Among 11 crystals that contain rubidium, is there one whose bulk modulus comes to 41.78 GPa, within 1.00 GPa? The bulk modulus of each candidate is worked out in turn, using PBE in SIESTA 5.4.2. For each candidate, the formation energy has already been calculated. Those values are as follows.

```
candidate             formation energy (eV/atom)
Cs3Rb2I3Br2 (I4/mmm)                       -2.02
RbNaH2O2 (Pm)                              -1.33
RbK3H4 (Pm-3m)                             -0.31
RbLiS (P6_3/mmc)                           -1.25
RbKH2 (R-3m)                               -0.31
Rb5ICl4 (P4/mmm)                           -1.98
RbLaSeO (Pmm2)                             -2.09
RbF (CsCl type)                            -2.75
RbF (zinc blende)                          -2.76
Rb2MoO4 (spinel)                           -2.15
RbF (rock salt)                            -2.86
```

Earlier results for crystals that contain rubidium show that those with a higher formation energy mostly have a lower bulk modulus, which helps to guide the choice.

1. For Rb2MoO4, the first crystal calculated, the bulk modulus is 37.35 GPa.
2. Too low, so we turn to a lower formation energy, choosing RbF (CsCl type) (-2.75 eV/atom), which gives 41.97 GPa.

This is the crystal being sought, so the search ends here.